To answer at which thickness of a film with (001) faces the band gap of MnF2 (rutile) reaches 2.83 eV within 0.01 eV, runs with PBEsol+U in SIESTA are carried out. Within this work, runs are possible at 5, 6.6, 8.3 and 9.9 Å and at no other settings.

The first run, at 8.3 Å, gives 2.86 eV.

Since the value is too high and one run alone cannot show the direction, a second run follows at 6.6 Å, giving 3.09 eV.

The last step went the wrong way, so the next run is at 9.9 Å, on the other side. It gives 2.83 eV.

With this value inside the tolerance, the search is complete after three runs.